Searching among crystals that contain titanium for a target minimum direct gap

We search among 14 crystals that contain titanium for a crystal with a minimum direct gap of 4.08 eV, within 0.10 eV. We calculate the minimum direct gap for one candidate at a time with HSEsol in VASP 6.6.1. All calculations use structures that we first relax with r2SCAN.

The following table gives the known mean atomic mass of each candidate.

```
candidate           mean atomic mass (u)
HfTi2Pb3O9 (Cmmm)                  69.32
BaSrHfTiO6 (F-43m)                 54.73
TiZnO3 (R-3)                       32.25
NaTi2BiO6 (R3)                     42.37
ZrTi2GeO8 (Cm)                     32.30
Mg3Ti2O7 (Cmc2_1)                  23.39
TiO2 (P3_121)                      26.62
Lu4Ti3O12 (R-3)                    54.50
MgTiO3 (R-3)                       24.03
BaTiPb2O6 (P4mm)                   69.56
TiSnPb2O6 (P4/mmm)                 67.70
BaCaTi2O6 (P4/mmm)                 36.91
TiSn3S8 (R-3m)                     55.04
ZrTiPb2O6 (Pmm2)                   64.95
```

The choice of candidates follows a trend seen in earlier results for crystals that contain titanium. In these, a higher mean atomic mass usually comes with a smaller minimum direct gap.

1. The search begins with TiZnO3, which yields 4.64 eV.
2. The result lies above the target, which points to NaTi2BiO6 with its higher mean atomic mass of 42.37 u. It yields 3.99 eV.

This crystal fulfils the criterion, which concludes the search.